Out of 12 point defects in crystals that contain aluminium, which one comes to a substitution energy of −0.609 eV, within 0.080 eV? We check the candidates one after another with SevenNet-0 in SevenNet 0.13.0. Earlier calculations already give the change in volume per atom of each candidate, as listed below.

| candidate | crystal structure | defect | change in volume (%) |
|---|---|---|---|
| AlGa2P3 | P3m1 | Ge-doped, cell of 24 atoms | 0.088 |
| Al10WMo | P312 | Sn-doped, cell of 36 atoms | 1.209 |
| Al2Ga3N5 | I-4m2 | Pb-doped, cell of 50 atoms | 2.010 |
| Sc3AlN4 | Pmmm | S-doped, +0.75% biaxial strain in the (100) plane, cell of 32 atoms | 2.141 |
| Al4Co3Rh | Im-3m | Fe-doped, cell of 32 atoms | 0.058 |
| Al2CuAu | P2_1/m | Cd-doped, cell of 32 atoms | 0.883 |
| Al | hcp | Mg-doped, cell of 48 atoms | 0.693 |
| Li3Al2Pd3 | Pmm2 | Fe-doped, cell of 32 atoms | −0.692 |
| Al2GaN3 | Cm | Si-doped, cell of 36 atoms | −0.698 |
| Al3AsP2 | Cm | Se-doped, cell of 24 atoms | −0.417 |
| TiAl | WC type | Pb-doped, cell of 36 atoms | 0.923 |
| Ti3Al2Mo3C4 | P3m1 | W-doped, cell of 48 atoms | −0.074 |

The choice is guided by a pattern seen earlier in point defects in crystals that contain aluminium. Those whose change in volume per atom is larger mostly have a higher substitution energy.

The search begins with Pb-doped Al2Ga3N5, giving 3.771 eV. The value lies above the target. A crystal with a smaller change in volume per atom should help, so Si-doped Al2GaN3 (−0.698 %) is next, giving −1.299 eV. A straight line through the last two results puts the target at a change in volume per atom of about −0.329 %. Of the crystals left, Se-doped Al3AsP2 comes closest, at −0.417 %, and it gives −0.557 eV. So this is the crystal we set out to find, and it took three runs to get there.